Finding the pressure that gives AuSb2 (Pa-3) a chosen linear thermal expansion coefficient at 300 K

Wanted is the pressure at which the linear thermal expansion coefficient at 300 K of AuSb2 (Pa-3) comes to 7.10 ×10⁻⁶/K, give or take 0.10 ×10⁻⁶/K. The answer comes from calculations with PET-OMAD-S in UPET 0.3.1. Results can be obtained at 0, 2, 4 and 8 GPa only.

A first calculation at 2 GPa yields 8.21 ×10⁻⁶/K.

The value is too high. A single run gives no direction, so the next try is at 8 GPa. The result is 7.13 ×10⁻⁶/K.

The result is close enough to the target. No further runs are needed.